# Searching crystals of three elements for a given density

The question is which of 11 crystals of three elements reaches a density of 3.8 g/cm³, give or take 0.3 g/cm³. Each candidate gets its own PW91 calculation in SIESTA 5.4.2. What we do know up front is the mean atomic mass of every candidate:

\begin{tabular}{lrr}
\hline
candidate & structure & mean atomic mass (u) \\
\hline
K10N3Cl & P-6m2 & 33.46 \\
Al2CuRh & C2/m & 55.10 \\
LiBiTe2 & R-3m & 117.78 \\
Ga2HgSe4 & I-4 & 93.70 \\
HfTi3O8 & Cm & 37.51 \\
NiCu9Pt2 & P4/mmm & 85.06 \\
CuPd2Sb & P-6m2 & 99.54 \\
K10IN3 & P-6m2 & 39.99 \\
AlCuS2 & I-42d & 38.66 \\
YInN2 & R-3m & 57.94 \\
PdMoGe & P4/nmm & 91.67 \\
\hline
\end{tabular}

Here's a helpful pattern: among crystals of three elements, the mean atomic mass and the density tend to rise together. A higher mean atomic mass mostly means a higher density.

1. First up is CuPd2Sb: 8.8 g/cm³.
2. Too high. Next is YInN2, whose mean atomic mass is lower at 57.94 u, and it gives 6.9 g/cm³.
3. The value being too high, the search turns to K10N3Cl, which has a lower mean atomic mass (33.46 u). Its calculated value is 1.6 g/cm³.
4. A linear estimate from the last two runs points to a mean atomic mass of around 43.62 u. So next is K10IN3, at 39.99 u, and the result is 1.8 g/cm³.
5. This is too low. A crystal with a higher mean atomic mass is next. This is Al2CuRh, with a mean atomic mass of 55.10 u. It gives 6.5 g/cm³.

If you put the results so far next to the rule that guided the search, the window for mean atomic mass is 39.99 u to 55.10 u. That's where the crystal we're after should be. The trouble is that none of the remaining candidates lands there. Our nearest result is for K10IN3: 1.8 g/cm³.